The biaxial strain in its plane at which ZrTiSnSe6 (single layer) reaches a given electron affinity

The question here is what biaxial strain in its plane brings the electron affinity of ZrTiSnSe6 (single layer) to 5.414 eV, within 0.005 eV. Runs with PBEsol in the unnamed plane-wave code are used to find it. Within this data set, results can only be looked up at -1.2, 0, +1.2 and +2.4 %.

At 0 %, the first calculation gives 5.385 eV. Since the value is too low and the direction is not yet known, a second run is made at +2.4 %. The result is 5.443 eV. The last two runs define a straight line that meets the target at about +1.2 %. The nearest setting available is +1.2 %, where the calculation gives 5.417 eV. The result is within the tolerance, so the search stops here.